My aim was to find a crystal among 10 point defects in crystals that contain tellurium with a defect formation energy of -0.976 eV, allowing a deviation of 0.100 eV. Each candidate was calculated separately with r2SCAN+D3(BJ)-ATM in the unnamed plane-wave code. I started from earlier calculations of the outward shift of the neighbours, which I collected for all candidates in this table:

| candidate | crystal structure | defect | mean outward shift of neighbours (Å) |
|---|---|---|---|
| W2Mo2TeSe7 | P3m1 | Se vacancy (site 5 of 7), cell of 35 atoms | -0.1 |
| W2Mo2TeS7 | P3m1 | Mo-on-W antisite (next to 6 S), cell of 36 atoms | 0.0 |
| MgTe | rock salt | Te vacancy, cell of 53 atoms | 0.1 |
| Mo4TeSe4S3 | Cm | Se-on-S antisite (site 3 of 3), cell of 24 atoms | 0.0 |
| YBiTeO2 | I4mm | Bi vacancy, cell of 24 atoms | 0.2 |
| Zn2Cd3Te3S2 | R3m | S-on-Te antisite (next to 4 Cd), cell of 30 atoms | -0.2 |
| Zn3TeO6 | R3 | Zn vacancy (site 3 of 3), cell of 39 atoms | 0.1 |
| CdHg2Te2Se | P3m1 | Se-on-Te antisite (next to 1 Cd and 3 Hg), cell of 24 atoms | -0.1 |
| Zr3TiTe7Se | P3m1 | Te vacancy (site 4 of 7), cell of 35 atoms | 0.3 |
| Cd2Hg2Te3Se | R3m | Te-on-Hg antisite (next to 3 Se and 1 Te), cell of 32 atoms | 0.1 |

I chose the next candidate based on earlier results for point defects in crystals that contain tellurium, where a larger outward shift of the neighbours usually comes with a higher defect formation energy.

I began the search with the Mo-on-W antisite in W2Mo2TeS7 and obtained -0.227 eV.

This was too high, so I chose a crystal with a smaller outward shift of the neighbours next: the Se vacancy in W2Mo2TeSe7, whose outward shift of the neighbours is -0.1 Å. It gave 3.427 eV.

For the Se vacancy in W2Mo2TeSe7, the value went in the wrong direction, which shows that the outward shift of the neighbours alone does not decide the result. I kept on with the search. To bring the result down, I went to the S-on-Te antisite in Zn2Cd3Te3S2, which has a smaller outward shift of the neighbours (-0.2 Å). Its result was -0.915 eV.

This crystal matches the target of -0.976 eV within the tolerance, which ended my search.